### Tuning the mean nearest-neighbour distance of Ti2AlCu (Pmmm) by pressure

The aim was to find the pressure at which the mean nearest-neighbour distance of Ti2AlCu (Pmmm) reached 2.50 Å, within 0.01 Å. This was done with PBEsol calculations in VASP. Runs were possible at 0, 4, 8, 12 and 16 GPa and at no intermediate or further settings.

The first value obtained, at 0 GPa, was 2.57 Å. The result up to this point had been too high. As pressure usually brings the atoms closer together, 4 GPa lay on the side that should correct this, and it gave 2.54 Å. A linear estimate from the last two runs put the target at about 9.3 GPa, so the next run was made at the nearest available setting, 8 GPa. It gave 2.52 Å. Drawing a straight line through the last two results placed the target near 12.0 GPa. The closest setting available was 12 GPa, and it gave 2.50 Å. The result lay within the tolerance of the target, so the search for 2.50 Å was complete after four runs.